Finding the pressure that gives TiWO4 (Cmmm) a chosen lattice parameter b

The question is which pressure gives TiWO4 (Cmmm) a lattice parameter b of 6.7922 Å, with a tolerance of 0.0030 Å. Runs with PBEsol in VASP 6.6.1 settle it. The calculations cover only the settings 0, 2.5, 5 and 7.5 GPa.

The first run, at 0 GPa, gives 6.8600 Å.
The value so far is too high. Since pressure usually shortens the lattice parameters, the next run moves to 2.5 GPa, which gives 6.8356 Å.
A linear estimate from the last two runs places the target near 6.9 GPa. We run at 7.5 GPa, the closest available setting, and obtain 6.7919 Å.
This lies within the tolerance, and the search ends after three runs.

For reference, the next table gathers all of these runs in the sequence in which they were performed.

```
pressure (GPa)   b (Å)
0               6.8600
2.5             6.8356
7.5             6.7919
```